This search covers 9 crystals that contain zirconium. The goal is a formation energy of -1.0807 eV/atom, within 0.1000 eV/atom. Candidates are calculated one at a time with r2SCAN in VASP 6.6.1. Previous calculations provide the mean nearest-neighbour distance for all candidates. They are listed in the following table.

\begin{tabular}{lrr}
\hline
candidate & structure & mean nearest-neighbour distance (Å) \\
\hline
Zr2HfSiO8 & Immm & 1.913 \\
ZrTa3C2 & C2/m & 2.209 \\
Ba2ZrPbO6 & Fm-3m & 2.275 \\
ZrTaC2 & P4/mmm & 2.279 \\
Zr4Hf2C3N3 & Cm & 2.289 \\
ZrHf2NbO8 & C2/m & 2.057 \\
Zr2AsN & P4/mmm & 2.544 \\
ZrTa5NiGe2 & Amm2 & 2.622 \\
Zr2Hf2CN3 & R-3m & 2.283 \\
\hline
\end{tabular}

For crystals that contain zirconium, earlier results link two properties. A larger mean nearest-neighbour distance mostly comes with a higher formation energy. We pick candidates with this in mind. We begin with Zr2Hf2CN3, which gives -1.8211 eV/atom. Too low. We move to a larger mean nearest-neighbour distance and choose Zr2AsN (2.544 Å). The result is -1.0512 eV/atom. This is the crystal we were looking for. The search stops here.